For TiAsCl (P3m1), the minimum direct gap depends on the biaxial strain in the (0001) plane. Using HSE06 in VASP, we search for the biaxial strain in the (0001) plane that gives 1.820 eV, within 0.008 eV. Before the calculations, each structure was relaxed using PBE+D3(BJ). Consider only 0, +1, +2 and +3 %, since runs at any other setting are not possible here.

At 0 %, the calculation yields 1.658 eV.

At the outermost setting the value is too low. The remaining candidates all lie on one side, and the next is +1 %. This run gives 1.721 eV.

From the last two runs, a linear estimate gives +2.6 %. The run at the nearest setting, +3 %, yields 1.817 eV.

The tolerance is satisfied, and the search is complete.

The complete sequence of runs is summarized below.

| strain (%) | minimum direct gap (eV) |
|---|---|
| 0 | 1.658 |
| 1 | 1.721 |
| 3 | 1.817 |